We want the mean nearest-neighbour distance of CuScO2 (P6_3/mmc) to come to 1.8699 Å, within 0.0030 Å, and ask which biaxial strain in the (10-10) plane achieves this. The answer comes from PBEsol calculations in the unnamed plane-wave code. The choice is restricted to -2.4, -1.2, 0, +1.2 and +2.4 %, since these are the only settings at which a run can be made.

At 0 %, the starting point, the result is 1.8853 Å. So far the value is too high. Physics gives a clear hint here: stretching a crystal usually moves its atoms apart. Following that hint, we move to −1.2 % and obtain 1.8695 Å.

That is close enough to the target of 1.8699 Å, so we stop. For exactly 1.8699 Å, interpolation between the runs suggests a setting of about −1.17 %.